### Finding the pressure at which ZrHf2TiO8 (Pmm2) reaches a chosen lattice parameter a

This part asks at which pressure the lattice parameter a of ZrHf2TiO8 (Pmm2) comes to 3.509 Å, with a tolerance of 0.001 Å. To answer this, calculations were run with r2SCAN in VASP. No settings other than 0, 1.5, 3 and 4.5 GPa can be used in the calculations.

The value at 0 GPa, the first setting tried, is 3.526 Å. Because pressure usually shortens the lattice parameters, and the value at this point is too high, it makes sense to move to 1.5 GPa. This run gave 3.521 Å. A linear estimate from the last two runs gives about 5.1 GPa. The next run is therefore made at 4.5 GPa, the nearest available setting, and gives 3.509 Å. The result is within the tolerance, so the search is complete after three runs.

To make the steps easier to follow, every run described above is listed in the table below in the order it was made.

```
pressure (GPa)	a (Å)
0	3.526
1.5	3.521
4.5	3.509
```